# A target minimum direct gap among crystals that contain selenium

Among 9 crystals that contain selenium, which one has a minimum direct gap of 1.4 eV, within 0.1 eV? We calculate the minimum direct gap one candidate at a time with r2SCAN+rVV10 in the unnamed plane-wave code. Here is the mean atomic mass for each candidate, known before we start:

```
candidate   structure  mean atomic mass (u)
ZnCdSe2           R3m                    84
Ga3SeS2          C2/m                    59
GaSe           P6_3mc                    74
Bi2Te2Se         R-3m                   150
GeBi3SbSe7       P3m1                   115
Mo2TeSeS2        P3m1                    77
WTeSe          P6_3mc                   130
Sb4Te4SeS          Pm                   111
PbSe           P4/nmm                   143
```

Among earlier results for crystals that contain selenium, those with a higher mean atomic mass mostly have a smaller minimum direct gap, so that is what guides the choice here.

Our first pick is Sb4Te4SeS. It comes out at 0.4 eV. Since that is too low, Ga3SeS2, with a lower mean atomic mass of 59 u, is next. Result: 1.8 eV. Drawing a straight line through the last two points, the target should sit near a mean atomic mass of 74 u. The closest remaining candidate is GaSe, at 74 u, which gives 1.4 eV. That matches the target of 1.4 eV, so this is the crystal the search was after.